AM05 calculations in Quantum ESPRESSO 7.5 are used to find the biaxial strain in the (001) plane at which the band gap of BiVO4 (I4_1/amd) equals 2.33 eV to within 0.02 eV. The crystal structures used here had been relaxed beforehand with r2SCAN. Runs are available at -2.4, -1.2, 0, +1.2 and +2.4 % and at no other settings.

The first run, at 0 %, gives 2.58 eV.

Since the result is above the target and one run gives no direction, we add a run at -1.2 %, which yields 2.46 eV.

A straight line through the last two runs reaches the target at about -2.5 %. The nearest available setting is -2.4 %, which gives 2.34 eV.

This is within the tolerance, so the search is complete.